Target: a maximum atomic spin moment of 2.941 μB, within 0.040 μB, among 12 films that contain chromium. Each candidate is calculated in turn using r2SCAN in the unnamed plane-wave code. The table sets out the mean nearest-neighbour distance of every candidate, as known from earlier calculations.

```
candidate          crystal structure                     film  mean nearest-neighbour distance (Å)
CrIn2TeO8(010)                  Cmmm                    3.4 Å                                1.966
TaCrO4(110)                   I4_1md                    9.3 Å                                1.901
Ti2CrN3(001)                    Immm                    8.8 Å                                2.035
NaCrSe2(11-20)                  R-3m                    3.7 Å                                2.530
CsCrS2(11-20)                   R-3m                    7.3 Å                                2.612
CrAg2O2(10-10)                     –  10 Å, Ag at the surface                                2.039
Y4CrNi3(001)                       –  11 Å, Cr at the surface                                2.692
NaCrS2(11-20)                   R-3m                    7.1 Å                                2.436
Cr2CuAg3O4(10-10)                  –  10 Å, Cu at the surface                                2.013
Cr2Ag3AuO4(10-10)                  –  10 Å, Au at the surface                                2.039
NaCr2Ag3O4(10-10)                  –  10 Å, Na at the surface                                2.035
Sr2CrO4(001)                  I4/mmm                   18.8 Å                                2.095
```

Earlier results for films that contain chromium show that those with a larger mean nearest-neighbour distance mostly have a larger maximum atomic spin moment, which guides the choice.

The search starts with CrAg2O2(10-10), which gives 2.511 μB. Too low, so the search moves to a larger mean nearest-neighbour distance and takes Sr2CrO4(001), with 2.095 Å. The result is 1.662 μB. The result for Sr2CrO4(001) moved away from the target, against the rule of thumb, so the mean nearest-neighbour distance is not all that counts. The search continues. As the value is below the target, CsCrS2(11-20) is chosen next for its larger mean nearest-neighbour distance of 2.612 Å. It yields 2.930 μB. The search ends with this crystal, which meets the target after three runs.